The aim here is to find the biaxial strain in the (0001) plane at which the density of CoNi4Si10 (R-3m) reaches 4.97 g/cm³, within 0.02 g/cm³. Calculations with LDA in VASP provide the answer. Because runs can only be performed at -2.4, -1.2, 0, +1.2 and +2.4 %, the question comes down to choosing among these settings.

To begin with, a run at +2.4 % gives 4.86 g/cm³.
It is known that stretching a crystal usually lowers its density. Since the value found so far is too low, the search shifts accordingly to +1.2 %, where the result is 4.94 g/cm³.
That moved in the right direction without quite getting there, and a run further on at 0 % gives 5.03 g/cm³.
Settings 0 % and +1.2 % sit next to each other in the available range, and the target of 4.97 g/cm³ falls between their results. Neither is close enough to count, however. The best that can be offered is +1.2 %, which gives 4.94 g/cm³, together with a linear estimate of about +0.8 % for where the target would be reached.